The question is which biaxial strain in the (010) plane brings the band gap of MgSiN2 (Pna2_1) to 3.98 eV, within 0.02 eV. Calculations with PBEsol in GPAW 26.7.0 answer it. The available settings are 0, +1, +2 and +3 %. No others can be run.

At 0 %, the first result is 4.07 eV. The first setting lay at the edge of the range. The resulting value was too high. The search could only continue in one direction. It continued with +1 %. The value there is 3.97 eV. This matches the target within the tolerance. The search ends here. By interpolation, the setting for exactly 3.98 eV is about +0.90 %.